### Finding the thickness of a film with (10-10) faces at which PdTe2 (CdI2 type) has the required surface energy

Calculations with PBE in CP2K 2026.2 serve to determine the thickness of a film with (10-10) faces at which PdTe2 (CdI2 type) reaches a surface energy of 0.44 J/m², within 0.01 J/m². Calculations can be carried out only at the following settings: 7.1, 10.6, 14.1 and 17.6 Å.

At 7.1 Å, the first run gives 0.32 J/m². With the first run at the end of the available range and its result too low, all remaining candidates lie on one side. 14.1 Å is tried next and gives 0.42 J/m². The last step went the right way but not far enough, so the next run is at 17.6 Å, further on. It gives 0.44 J/m². That result lies within the tolerance, so the search stops here after three runs.